## Crystals that contain zinc with a desired transverse speed of sound

Which of 10 crystals that contain zinc has a transverse speed of sound of 1.778 km/s, within 0.030 km/s? We calculate the transverse speed of sound one candidate at a time with PET-MAD-S 1.6 in UPET 0.3.1.

From earlier calculations, the candidates have the following mean nearest-neighbour distances:

| candidate | structure | mean nearest-neighbour distance (Å) |
|---|---|---|
| Zn3Cd2SeS4 | Cm | 2.3885 |
| ZnGa4CdSe8 | C2 | 2.4200 |
| CaHfZnIr | F-43m | 2.9014 |
| Zn5Te4Se | Cm | 2.5738 |
| Zn2GaIn3Te8 | C2 | 2.6903 |
| ZnCu2PbS4 | Ama2 | 2.3364 |
| HfZnP2 | R3m | 2.4264 |
| ZnIrRuSn | P4mm | 2.6599 |
| Zn2BeSeS2 | Imm2 | 2.2056 |
| Zn2HgTe2S | P3m1 | 2.5762 |

For crystals that contain zinc, earlier results link a larger mean nearest-neighbour distance mostly to a lower transverse speed of sound. This guides the selection.

ZnGa4CdSe8 is tried first, with a transverse speed of sound of 2.143 km/s.

This is too high, so a crystal with a larger mean nearest-neighbour distance follows: Zn2HgTe2S (2.5762 Å), giving 1.818 km/s.

Too high. A larger mean nearest-neighbour distance is needed, so ZnIrRuSn (mean nearest-neighbour distance 2.6599 Å) is calculated, giving 2.575 km/s.

The step to ZnIrRuSn went the wrong way, showing that the mean nearest-neighbour distance is not all that counts. We continue. To lower the result, the next candidate has a larger mean nearest-neighbour distance: CaHfZnIr at 2.9014 Å, yielding 1.577 km/s.

Too low. A smaller mean nearest-neighbour distance is needed, so Zn2GaIn3Te8 (mean nearest-neighbour distance 2.6903 Å) is calculated, giving 1.801 km/s.

This crystal fulfils the requirement, and the search is complete after five runs.